The aim is to find the pressure at which the lattice parameter a of Ag2Pd (Immm) reaches 2.846 Å, within 0.004 Å. This is determined by calculations with PBE in SIESTA 5.4.2. The set of admissible settings is restricted to 0, 3, 6 and 9 GPa.

The search begins at 3 GPa, where the result is 2.879 Å.

With the value too high, the relation that pressure usually shortens the lattice parameters determines the side on which to continue. The run at 9 GPa returns 2.838 Å.

The target lies between the results at 3 GPa and 9 GPa, so the next run is made at 6 GPa, between the two. It gives 2.858 Å.

No available setting reproduces 2.846 Å within the tolerance. The neighbouring settings 6 GPa and 9 GPa bracket the target, and the better of them, 9 GPa, gives 2.838 Å. A straight line through both results reaches the target at approximately 7.8 GPa.